The question is which strain along [0001] under uniaxial stress brings the mean nearest-neighbour distance of AlIn2N3 (P-3m1) to 2.196 Å within 0.001 Å. It is answered by runs with PBEsol in VASP. Results can be obtained at -2.4, -1.2, 0, +1.2 and +2.4 % only.

The first run, at 0 %, gives 2.201 Å. So far the value is too high. It is known that stretching a crystal usually moves its atoms apart. This points to -2.4 % as the next setting. The result is 2.192 Å. The linear estimate from the last two runs is about -1.3 %. The next run uses the nearest available setting, -1.2 %, and gives 2.196 Å. This is within the tolerance of the target. The search ends with three runs in total.